Among 11 crystals of space group Pmm2, I looked for one with a minimum direct gap of 0.53 eV within 0.10 eV, calculating the minimum direct gap with r2SCAN in the unnamed code for one candidate at a time. Table 1 lists the volume per atom of each candidate, taken from earlier calculations.

| candidate | volume per atom (Å³) |
|---|---|
| SrTi2PbO6 | 12.4 |
| AlIn5N6 | 14.6 |
| ZrSiGe2O6 | 12.4 |
| ZrHf2SnO8 | 11.3 |
| AlGaSbP | 24.5 |
| Zr2SnPbO6 | 14.5 |
| Al2In2P3N | 20.0 |
| ZrHf2SiO8 | 10.7 |
| ZrHf2GeO8 | 10.9 |
| ZrHf3O8 | 11.1 |
| BeCdTeSe | 25.4 |

I chose candidates using a trend seen in earlier results for crystals of space group Pmm2: those with a larger volume per atom mostly have a smaller minimum direct gap. My first calculation was for ZrHf2SnO8, giving 3.23 eV. This is too high, so I turned to a crystal with a larger volume per atom: Al2In2P3N, whose volume per atom is 20.0 Å³. It gave 0.57 eV. This agrees with 0.53 eV within the tolerance, so no further candidates needed to be examined.